Calculations with PBE in Quantum ESPRESSO 7.5 are used to find at which strain along [001] under uniaxial stress the uniaxial stress of AlN (zinc blende) comes to -1.4 GPa, within 0.4 GPa. Runs are possible only at -2, -1, +1 and +2 %.

A first calculation at -2 % yields -3.3 GPa. So far the value is too low. We know that more stretching needs more tensile stress. The search therefore moves to +1 % and obtains 1.8 GPa. Drawing a straight line through the last two results gives about -0.9 %. At -1 %, the nearest setting, the result is -1.7 GPa. This is within the tolerance, so the search ends.

The following table gives every run in sequence.

```
strain (%)  uniaxial stress (GPa)
-2                           -3.3
1                             1.8
-1                           -1.7
```